Which of the crystals that contain tantalum has the wanted maximum zone-centre phonon frequency without LO shift

So here's the problem: of 11 crystals that contain tantalum, which one has a maximum zone-centre phonon frequency without LO shift of 272.34 cm⁻¹, to within 20.00 cm⁻¹? We'll compute the maximum zone-centre phonon frequency without LO shift one candidate at a time, with SevenNet-0 in SevenNet.

So before starting, here is the mean nearest-neighbour distance of each candidate, as found in earlier calculations.

| candidate | mean nearest-neighbour distance (Å) |
|---|---|
| Ta3Nb2N5 (P-6m2) | 2.2320 |
| ZrTaSiC (R3m) | 2.3573 |
| TaCd3 (Cu3Au type) | 3.0522 |
| HfTaSnO6 (Imm2) | 2.1685 |
| TaMnZnAl9 (P-6m2) | 2.6372 |
| K3TaNb2O9 (P4mm) | 2.1239 |
| TaTeS (F-43m) | 2.5942 |
| TaNbPb2O6 (P4/mmm) | 2.1937 |
| TaNbN (P4/nmm) | 2.2640 |
| Ta6Nb (R-3) | 2.8673 |
| TaNbN2 (P3m1) | 1.9621 |

Among crystals that contain tantalum, a larger mean nearest-neighbour distance has mostly gone with a lower maximum zone-centre phonon frequency without LO shift in earlier results, so we can use the mean nearest-neighbour distance as a guide. First we calculate HfTaSnO6. The result is 592.28 cm⁻¹. Too high. We go to a larger mean nearest-neighbour distance and take TaMnZnAl9, whose mean nearest-neighbour distance is 2.6372 Å. That gives 358.45 cm⁻¹. The linear estimate says a mean nearest-neighbour distance of about 2.8098 Å. The best match left is Ta6Nb, with 2.8673 Å, and it comes out at 128.74 cm⁻¹. So where does that leave us? Going by the results so far and the rule we used to steer the search, the crystal we want should have a mean nearest-neighbour distance somewhere between 2.6372 Å and 2.8673 Å. None of the candidates we haven't tried yet falls in that window. The closest we got was TaMnZnAl9, at 358.45 cm⁻¹, so after three runs this is where the search ends without a match.